Using the unnamed code with PBEsol, we search for the biaxial strain in the (0001) plane at which the density of Mg2TeS (P3m1) equals 3.174 g/cm³ within 0.005 g/cm³. Calculations are possible at -2, -1, 0, +1 and +2 %, but not at any setting in between.

A first run at 0 % yields 3.141 g/cm³.

Our value is too low. It is known that stretching a crystal usually lowers its density, so the search continues with -1 %. This gives 3.171 g/cm³. The target of 3.174 g/cm³ is met within the tolerance, and the search ends here.